The aim of this part was to find the biaxial strain in the (001) plane at which the mean nearest-neighbour distance of Sr2ZrHfO6 (I4/m) reached 2.1914 Å, within 0.0010 Å. To answer this, calculations were run with CHGNet 0.3.0 in the chgnet package. We were able to run the calculations at -1.5, -1, -0.5 and 0 % and at no other settings.

A first run was made at 0 %. It gave 2.1976 Å. At this point the value was too high. From physics, stretching a crystal usually moves its atoms apart. Following this, -1 % was run next and gave 2.1892 Å.

The target was enclosed by the runs at -1 % and 0 %. A run at -0.5 %, between them, gave 2.1941 Å. The search ended without a suitable setting. The target of 2.1914 Å lay between the results for -1 % and -0.5 %, which are neighbouring settings, but neither result was within the tolerance. The closer one was -1 %, with 2.1892 Å, and a straight line between the two results reached the target at about -0.78 %.